The search concerned SnO (P4/nmm): at which biaxial strain in the plane normal to [001] would its pressure be 2.1 GPa, within 0.2 GPa? It was carried out with PBE+D3(BJ) in the unnamed code. No settings other than -3, -2.4, -1.8, -1.2 and −0.6 % could be used for the runs.

At −2.4 %, the first calculation yielded 2.9 GPa. The current result was too high. As stretching a crystal lowers the pressure in it, the setting was moved to −1.2 %, where the value came out at 1.4 GPa. By a linear estimate through the last two points, the target lay at about −1.76 %. At −1.8 %, the nearest setting that could be used, the result was 2.1 GPa. This result met the target of 2.1 GPa within the tolerance, which ended the search after three runs.